We look for the biaxial strain in the (0001) plane that brings the mean nearest-neighbour distance of GaBP2 (P3m1) to 2.086 Å, with a tolerance of 0.002 Å, using PBEsol calculations in VASP 6.6.1. The set of available settings is limited to -2, -1, 0, +1 and +2 %.

We start at 0 %, which gives 2.074 Å. Our value is too low. It is known that stretching a crystal usually moves its atoms apart, so the search continues with +1 %. This gives 2.083 Å. The direction was right but the step too short, so we continue to +2 %, which gives 2.091 Å. No available setting meets the target. The results for the neighbouring settings +1 % and +2 % bracket 2.086 Å, yet both lie outside the tolerance. The best we can do is +1 %, which gives 2.083 Å, and linear interpolation puts the target at roughly +1.4 %.